## Adjusting share of Se replaced by Te to reach a set volume per atom for BeSe (zinc blende)

The aim is to find the share of Se replaced by Te at which the volume per atom of BeSe (zinc blende) comes to 16.324 Å³, within 0.300 Å³, using LDA calculations in VASP 6.6.1. Calculations can be carried out only at the following settings: 0, 16.7, 50, 83.3 and 100 %.

Starting at 16.7 %, the result is 17.324 Å³.

To find the direction, a second run is made at 0 %, because the first value is too high. The result is 16.513 Å³.

This meets the target of 16.324 Å³ within the tolerance, and no further runs are needed after two runs.